### Tuning the lattice parameter b of MgCoAu (Amm2) by pressure

Which pressure gives MgCoAu (Amm2) a lattice parameter b of 8.350 Å, within 0.010 Å? Runs with PBE in VASP 6.6.1 settle it. The search is limited to 0, 2.5, 5 and 10 GPa, as runs at other settings are not possible.

First run: 0 GPa, result 8.591 Å. The current value is too high. It is known that pressure usually shortens the lattice parameters. This points to 2.5 GPa, and the run there gives 8.517 Å.

A straight line through the last two runs reaches the target at about 8.1 GPa. The nearest available setting is 10 GPa, which gives 8.344 Å. That result is close enough to 8.350 Å. The search stops after three runs.